Using UPET with PET-OMat-S, we search for the pressure at which the lattice parameter c of YRu2Si2 (I4/mmm) equals 9.39 Å to within 0.01 Å. Only the following settings can be computed: 0, 4, 8 and 12 GPa.

Our starting point is 0 GPa. There the result is 9.57 Å.

We know that pressure usually shortens the lattice parameters. With the current value too high, this points to 4 GPa as the next setting, and the run there gives 9.48 Å.

A linear estimate from the last two runs points to about 8.0 GPa. The nearest setting we can use is 8 GPa, and it gives 9.39 Å.

That lies close enough to the target of 9.39 Å, and the search is complete after three runs.

Let us collect the runs from this section in one table, keeping the order in which they were done.

```
pressure (GPa)  c (Å)
0                9.57
4                9.48
8                9.39
```